The volume per atom of ZrSO (P4/nmm) as a function of biaxial strain in the (001) plane

The study seeks the biaxial strain in the (001) plane at which ZrSO (P4/nmm) has a volume per atom of 14.050 Å³, within 0.020 Å³. We run SevenNet-l3i5 in SevenNet to find it. Runs are available at -1, 0, +1 and +2 % and at no other setting.

We start at +1 % and obtain 14.180 Å³.

With the value too high, the study turns to the side that the physics favours, because stretching a crystal usually gives it more volume. It runs 0 % and obtains 14.052 Å³.

This is within the tolerance, so the search ends.